**Adjusting the biaxial strain in the (001) plane to set the mean nearest-neighbour distance of Sc2TaVO8 (I-4)**

For Sc2TaVO8 (I-4), the aim was to find the biaxial strain in the (001) plane at which the mean nearest-neighbour distance came to 1.8825 Å, to within 0.0010 Å. This was done by calculations with PET-MAD-S 1.6, using UPET 0.3.1. Only the settings -1.5, 0, +1.5 and +3 % were open to calculation.

The search began at 0 %, where the value came out at 1.8693 Å.
So far the result had been too low. It is known that stretching a crystal usually moves its atoms apart. The search therefore moved to +3 %, and this gave 1.8825 Å.
This lay within the tolerance of the target, and the search ended there after two runs.